This section finds the pressure giving Ga4Cl7 (R-3m) a volume per atom of 24.4 Å³, within 0.3 Å³, using r2SCAN calculations in VASP 6.6.1. No runs are provided outside the set 0, 2, 4 and 6 GPa.

Starting value: 27.1 Å³ at 0 GPa.

2 GPa is chosen next. The value so far is too high, and pressure lowers the volume per atom. The run with 2 GPa gives 24.4 Å³.

This value meets the target within the tolerance, and the search is finished after two runs.